The aim here is to find at which pressure the mean nearest-neighbour distance of Lu4PdGe8 (Pmm2) comes to 2.632 Å, within 0.003 Å. I answer this with PBEsol calculations in VASP. Calculations can be carried out only at the following settings: 0, 2.5, 5 and 10 GPa.

The first run, at 0 GPa, gave 2.666 Å.

Given that pressure usually brings the atoms closer together, and that the value so far was too high, the appropriate next setting was 5 GPa. At this setting I found 2.632 Å.

The result agrees with the target within the tolerance, and the search was complete after two runs.